The 10 films that contain phosphorus are searched for a work function of 3.9 eV, within 0.1 eV, by calculating one candidate at a time with r2SCAN in the unnamed plane-wave code.

The mean nearest-neighbour distance of each candidate is known from earlier calculations:

```
candidate      crystal structure    film  mean nearest-neighbour distance (Å)
WP2(010)                    C2/m   6.3 Å                                2.379
TiWPC(11-20)                 R3m   7.8 Å                                2.148
Ta2AsP(11-20)              P-6m2   5.0 Å                                2.531
Au2PbP2(110)                Cmcm  12.7 Å                                2.404
NbNi4P2(001)            P4_2/mnm   8.8 Å                                2.257
RhP2(100)                 P2_1/c   5.3 Å                                2.211
ZnP2(010)                 Pna2_1  10.2 Å                                2.227
NbP(110)                  I4_1md   7.0 Å                                2.461
Cu2PS4(100)                I-42m  13.3 Å                                2.105
GaNi7P2(100)              I4/mmm   5.4 Å                                2.239
```

For films that contain phosphorus, earlier results link a larger mean nearest-neighbour distance mostly to a smaller work function. The search uses this to choose candidates.

First candidate: NbNi4P2(001), giving 4.7 eV.

The result is too high, so NbP(110) follows, with a larger mean nearest-neighbour distance of 2.461 Å. It yields 3.9 eV.

With the result inside the tolerance of the target, this crystal is the one sought. The search took two runs.